At which pressure does the effective hole mass of TlPbI2Br (Pmmm) reach 0.310 mₑ, within 0.004 mₑ? Calculations with r2SCAN in VASP are used to find it. The choice of setting is restricted to 0, 0.5, 1, 1.5 and 2 GPa.

Starting at 0 GPa gives 0.380 mₑ. Because the first run sat at the edge of the range and its value was too high, the search can only move in one direction. 1 GPa is next and yields 0.331 mₑ. A straight line through the last two runs reaches the target at about 1.43 GPa. The nearest available setting is 1.5 GPa, which gives 0.312 mₑ. This matches the target within tolerance. Three runs in total.

For reference, the runs described so far, in the order they were made:

```
pressure (GPa),hole mass (mₑ)
0,0.380
1,0.331
1.5,0.312
```